### Thickness of a film with (110) faces and the density of states near the Fermi level of FeSi (CsCl type)

This section asks one question. What thickness of a film with (110) faces gives FeSi (CsCl type) a density of states near the Fermi level of 0.56 states/eV per atom, within 0.03 states/eV per atom? Runs with LDA in FLEUR MaX-R8.1 settle it. A separate relaxation with r2SCAN gave the crystal structures used here. The available settings are 5.8, 9.7, 13.5 and 17.4 Å. No others can be used.

First, a run at 17.4 Å. It gives 0.33 states/eV per atom. The search started from an extreme setting. That run gave a value that was too low. All remaining settings therefore lie on one side. The next choice was 9.7 Å, which gave 0.56 states/eV per atom. This matches the target within the tolerance, so the search ends after two runs.